## Finding the share of Sb replaced by P that sets the mean nearest-neighbour distance of YSb (rock salt)

At what share of Sb replaced by P does the mean nearest-neighbour distance of YSb (rock salt) reach 2.92 Å, to within 0.01 Å? We answer this with calculations using PBEsol in Quantum ESPRESSO 7.5. The settings at which a run can be made are 0, 33.3, 66.7 and 100 %, and none besides.

The first run, at 66.7 %, gives 2.81 Å. The result falls short of the target, and one run gives no sense of direction, so the next trial is at 100 %. It returns 2.80 Å. The direction was wrong, so 33.3 %, on the opposite side, comes next, giving 2.91 Å. The value is now close enough to 2.92 Å, and no further runs are needed.